Pressure as a handle on the volume per atom of Li2HfPbSe4 (Pmm2)

We look for the pressure that gives Li2HfPbSe4 (Pmm2) a volume per atom of 22.2 Å³, within 0.1 Å³, using PBEsol calculations in VASP. The settings that can be run are 0, 1, 2 and 3 GPa, and nothing in between.

We start at 0 GPa and obtain 22.8 Å³. So far the result is too high, and it is known that pressure lowers the volume per atom. The search therefore continues with 2 GPa and obtains 21.7 Å³. The last two runs, joined by a straight line, point to about 1.1 GPa. At 1 GPa, the nearest setting available, the result is 22.2 Å³. That is close enough to 22.2 Å³ to lie within the tolerance, so the search stops after three runs.